# Adjustment of biaxial strain in the (10-10) plane to a target band gap in MgCdTeS (R3m)

The question is at which biaxial strain in the (10-10) plane the band gap of MgCdTeS (R3m) reaches 0.36 eV, within 0.02 eV. It is answered by calculations with PBEsol in Quantum ESPRESSO 7.5. The crystal structures had previously been relaxed with PBE. At settings other than 0, +1, +2 and +3 %, no runs could be done.

The calculation at 0 % serves as a starting point and gives 0.66 eV. The value from the first run is too high, and that run used the extreme setting. Accordingly, the search continues on the one remaining side with +2 %, which gives 0.45 eV.

A straight line through the last two runs reaches the target at about +2.9 %. The nearest available setting is +3 %, which gives 0.35 eV. The result therefore agrees with the target of 0.36 eV within the tolerance, and no further run is needed.